Search over biaxial strain in the (001) plane for Zn2Al5 (C2/m). Target density: 4.093 g/cm³ ± 0.003 g/cm³. Method r2SCAN, program unnamed. The grid of settings is fixed at -3, -1.5, 0, +1.5 and +3 %, so every run has to use one of these.

The first calculation, at 0 %, returns 4.037 g/cm³. Current result: too low. Because stretching a crystal usually lowers its density, -3 % is the setting to try next. The run gives 4.098 g/cm³. Target bracketed by -3 % and 0 %. At -1.5 %, in between, the result is 4.091 g/cm³. This is within tolerance of the target, so the search ends. For exactly 4.093 g/cm³, interpolation gives about -1.93 %.

For reference, the full sequence of runs is collected in the following table.

| strain (%) | density (g/cm³) |
|---|---|
| 0 | 4.037 |
| -3 | 4.098 |
| -1.5 | 4.091 |